### Density of SiC (P6_3mc) as a function of pressure

For SiC (P6_3mc), the pressure that gives a density of 3.32 g/cm³ within 0.01 g/cm³ is determined with PBE+D3(BJ), using GPAW. No settings other than 0, 5, 10 and 15 GPa can be used for runs.

A value of 3.22 g/cm³ results from the initial run at 0 GPa. Because pressure raises the density, and the value so far is too low, the search was moved to 5 GPa. A value of 3.29 g/cm³ was found. Since the target was approached but not reached, the next run is made further on, at 15 GPa, giving 3.42 g/cm³. The results at 5 GPa and 15 GPa bracket the target. A run at 10 GPa is therefore made and yields 3.36 g/cm³. No setting gives a result within the tolerance. The target of 3.32 g/cm³ lies between the results for the neighbouring settings 5 GPa and 10 GPa, but neither is close enough. The closest is 5 GPa, with 3.29 g/cm³. A straight line between the two results reaches 3.32 g/cm³ at about 7.1 GPa.